The strain along [001] under uniaxial stress at which the volume per atom of LuAuSn (half-Heusler) reaches 24.40 Å³, within 0.01 Å³, is sought by calculations with PBE in VASP. The available settings are limited to -1.6, -0.8, 0, +0.8 and +1.6 %.

A value of 24.34 Å³ results from the initial run at -1.6 %. The value obtained so far is too low. Since stretching a crystal usually gives it more volume, -0.8 % was run next, and 24.40 Å³ was obtained. The tolerance is met, and the search is concluded after two runs.